We have 12 crystals that contain antimony, and we want the one whose effective hole mass comes to 0.82 mₑ, give or take 0.03 mₑ. Each candidate gets its own LAK calculation in VASP 6.6.1. One thing to keep in mind is that the structures were relaxed with PBEsol before these calculations were done. Each candidate's band gap is already known from earlier calculations, and the table collects them:

| candidate | structure | band gap (eV) |
|---|---|---|
| Al6SbAsP4 | Pm | 1.21 |
| Al6BiSbAs4 | C222 | 1.48 |
| AlGa2SbAs2 | Imm2 | 1.21 |
| Al3Sb2P | I-4m2 | 1.44 |
| AlGa4Sb5 | I-4 | 1.03 |
| Al4BiSb3 | Cm | 1.22 |
| Al4SbAs2P | Pm | 1.35 |
| Ga5SbAs2P2 | R3m | 0.30 |
| BiSbTe2Se | Cm | 0.38 |
| Cs3Sb2Cl9 | P321 | 2.62 |
| AlGaSbAs | Pm | 0.42 |
| Li6Sb2Se3S3 | P1 | 2.38 |

For crystals that contain antimony, earlier results suggest that a larger band gap mostly goes with a larger effective hole mass. That tells us which candidate to try.

The first candidate is AlGa4Sb5, which gives 0.11 mₑ. With the value below the target, Cs3Sb2Cl9 is tried next for its larger band gap of 2.62 eV. The result is 0.83 mₑ. That matches the target of 0.82 mₑ, and we can stop after two runs.